The target is a density of 7.573 g/cm³ for CdPbTeSe (R3m), with a tolerance of 0.010 g/cm³. The setting varied is the biaxial strain in the (0001) plane. Each run uses r2SCAN in VASP. Runs were possible only at the settings 0, +1, +2 and +3 %.

Run one is at +3 %, with a result of 7.415 g/cm³. The value obtained so far is too low. Since stretching a crystal usually lowers its density, the search moves to +2 %. This run gives 7.482 g/cm³. Fitting a straight line to the last two runs points to about +0.6 %. We take +1 % as the nearest option. The result is 7.549 g/cm³. The result moved toward the target but fell short. We continue to 0 %. This gives 7.618 g/cm³. Neither 0 % nor +1 % gives a result within the tolerance. Their results lie on opposite sides of the target of 7.573 g/cm³. The closest value is 7.549 g/cm³, from +1 %. Linear interpolation between them gives approximately +0.7 %.

The table below lists all runs described above, in the order in which they were made.

```
strain (%),density (g/cm³)
3,7.415
2,7.482
1,7.549
0,7.618
```